Search among crystals of space group P3m1 that contain sulfur for a given mean nearest-neighbour distance

This search looked for a crystal among 11 crystals of space group P3m1 that contain sulfur whose mean nearest-neighbour distance came to 2.46 Å within 0.01 Å, calculating each candidate in turn with rev-vdW-DF2 in VASP.

Each candidate was listed with its mean atomic mass, which was known beforehand.

```
candidate  mean atomic mass (u)
TaNbTe3S                  114.8
TaSnSe2S2                  87.0
NbSnSe2S2                  72.3
Pt4Se7S                   113.8
Re2Te3S                   131.2
Zn3In2S6                   56.2
HfVSe3S                    83.1
NbReSe2S2                  83.5
Ge2SeS3                    53.4
VSnSe2S2                   65.3
Ni2SeS                     57.1
```

The choice of candidates followed earlier results for crystals of space group P3m1 that contain sulfur, in which a higher mean atomic mass mostly came with a larger mean nearest-neighbour distance. The search started with Pt4Se7S, for which the result was 2.52 Å. This was too high, so a crystal with a lower mean atomic mass came next: TaSnSe2S2, with 87.0 u. It gave 2.58 Å. Contrary to the rule of thumb, TaSnSe2S2 gave a result further from the target. The mean atomic mass evidently did not decide everything, and the search continued. Since the value was above the target, the search moved to a lower mean atomic mass with VSnSe2S2, at 65.3 u, which gave 2.53 Å. A result that high called for a lower mean atomic mass. The next candidate, Ge2SeS3, with a mean atomic mass of 53.4 u, gave 2.46 Å. With this result, the crystal that had been sought was found after four runs.